The question here is which pressure brings the lattice parameter a of SiO2 (P6_222) to 5.099 Å, within 0.007 Å. We answer it with TPSS calculations in VASP 6.6.1. The choice is limited to the settings that can actually be calculated, namely 0, 2.5, 5 and 10 GPa.

A first calculation at 2.5 GPa yields 5.068 Å. Physics gives a clear hint here, since pressure usually shortens the lattice parameters. As the value so far is too low, the next step is 0 GPa, which yields 5.102 Å.

This meets the target of 5.099 Å within the tolerance, so no further runs are needed. In all, the search took two runs. Interpolated between the runs, the precise point for 5.099 Å lies near 0.22 GPa.